We run VASP with PBEsol at several values of the share of Te replaced by P until the lattice parameter b of AuTe2I (Pmma) lies within 0.02 Å of 3.94 Å. We restrict the calculations to the settings 0, 25, 50 and 75 %, since the setup admits no others.

The first run, at 25 %, gives 4.01 Å.

Too high. A single run gives no direction, so we add a run at 0 %, which yields 4.07 Å.

Drawing a straight line through the last two results, we expect the target at about 54 %. The run at 50 %, the nearest setting, yields 3.89 Å.

The target of 3.94 Å lies between the results for the neighbouring settings 25 % and 50 %, but neither result falls within the tolerance. The closest is 50 % with 3.89 Å. A straight line between the two results reaches the target at about 40 %.